The question is at which pressure the mean nearest-neighbour distance of Al4GaAsP4 (R3m) reaches 2.3732 Å, within 0.0030 Å. Calculations with PBEsol in the unnamed code provide the answer. Only the settings 0, 2, 4, 6 and 8 GPa can be examined, as the runs are restricted to these values.

The search begins at 6 GPa, where the value is 2.3245 Å. Because pressure usually brings the atoms closer together, a result that is too low points to the side of the range where 2 GPa lies, and the run at that setting gave 2.3552 Å. From the last two runs, a linear estimate puts the target at roughly −0.3 GPa. The closest setting that can be used is 0 GPa, where the value is 2.3728 Å. That result falls within the tolerance, which brought the search to an end.